Our question: at what biaxial strain in the (0001) plane does the volume per atom of CuI (P3m1) reach 25.293 Å³, within 0.080 Å³? We answer it with r2SCAN+D3(BJ) calculations in VASP. Runs are possible at -2, -1, 0, +1 and +2 %, and at no other setting.

First try: 0 %. This gives 26.088 Å³. We are too high at the moment. Recall that stretching a crystal usually gives it more volume. This points us to −2 %, which gives 25.268 Å³. The result lies within the tolerance. The search is over after two runs. We can go one step further on paper. Interpolating between runs, 25.293 Å³ exactly would come at about −1.94 %.